Using PBEsol in VASP, the pressure was adjusted from run to run to bring the Grüneisen parameter of NbC (rock salt) to 1.851, within 0.004. The available settings are limited to 0, 2, 4 and 6 GPa.

A first calculation at 0 GPa returns 1.940. The first run used a setting at one end of the available range, and its value was too high. Only settings on one side therefore remain, and the next is 4 GPa, which gives 1.879.

Drawing a straight line through the last two results puts the target near 5.8 GPa. At 6 GPa, the nearest setting available, the value is 1.851. The result falls within the tolerance, which completes the search.